## A target formation energy among crystals that contain ruthenium

This search covers 14 crystals that contain ruthenium. The target is a formation energy of −1.78 eV/atom, within 0.07 eV/atom. PBEsol calculations in CP2K are run for one candidate at a time. The candidates and their mean nearest-neighbour distances, known from earlier calculations, are shown in the table below.

```
candidate	structure	mean nearest-neighbour distance (Å)
PtRu3	Immm	2.562
RhRu3	Pmm2	2.639
Ir3RuSi3Ge	R3	2.496
VRuO4	Cmmm	1.905
CoRu3	Pmm2	2.569
Ta3NbRu4	I4/mmm	2.701
RuMo2N3	P-6m2	2.124
CoNi4Pt2RuSi8	Cm	2.317
RuO2	P4_2/mnm	1.943
TaRu3O8	Cmmm	1.957
AlRu3	Immm	2.510
RuSi2	P6/mmm	2.487
RuSi2	I4/mmm	2.500
AlCuRu2	Heusler	2.566
```

The choice of candidates follows a trend seen in earlier results for crystals that contain ruthenium. In these, a larger mean nearest-neighbour distance usually comes with a higher formation energy. The calculation for Ta3NbRu4 comes first. It yields −0.29 eV/atom. The target is lower than this result. A candidate with a smaller mean nearest-neighbour distance is therefore chosen. RuMo2N3, at 2.124 Å, gives −0.24 eV/atom. The result for RuMo2N3 runs against the rule. Clearly mean nearest-neighbour distance is not the only factor. Since the value is too high, we choose VRuO4, with a smaller mean nearest-neighbour distance of 1.905 Å. The calculation gives −1.75 eV/atom. This crystal fulfils the target of −1.78 eV/atom. The search is complete.